Searching crystals of space group I-4 that contain tellurium for a chosen elastic constant C11

The goal was to find, among 14 crystals of space group I-4 that contain tellurium, a crystal with an elastic constant C11 of 35 GPa, give or take 1 GPa. Candidates were calculated one by one with PET-OMAD-S in UPET 0.3.1. Previous calculations supplied the starting point, namely the mean nearest-neighbour distance of each candidate, listed here.

| candidate | mean nearest-neighbour distance (Å) |
|---|---|
| In2CdTe4 | 2.8108 |
| ZnAl2Te4 | 2.6362 |
| Zn4TeSe2S | 2.4043 |
| ZnIn2Te4 | 2.6981 |
| Li2CdSiTe4 | 2.6142 |
| Al2CdTe4 | 2.6599 |
| ZnGa2Te4 | 2.6362 |
| Ga2CdTe4 | 2.6614 |
| Li2SnPbTe4 | 2.7906 |
| Ga2HgTe4 | 2.6622 |
| GaInCdTe4 | 2.6909 |
| Ag2SnPbTe4 | 2.8090 |
| Tl2CdTe4 | 2.8413 |
| AlHgBiTe4 | 2.7316 |

This rule held for crystals of space group I-4 that contain tellurium in earlier results: those with a larger mean nearest-neighbour distance mostly had a lower elastic constant C11. It shaped the order of the search. First came Ga2CdTe4, and its elastic constant C11 turned out to be 42 GPa. That was too high, so the next candidate had a larger mean nearest-neighbour distance: AlHgBiTe4, with 2.7316 Å. It gave 41 GPa. Too high, and the search moved to a larger mean nearest-neighbour distance, choosing Ag2SnPbTe4 (2.8090 Å), which gave 41 GPa. With the result too high, the next pick was Tl2CdTe4, whose mean nearest-neighbour distance was larger at 2.8413 Å. It gave 36 GPa. The match was close enough to 35 GPa, and the search among the crystals ended with this one.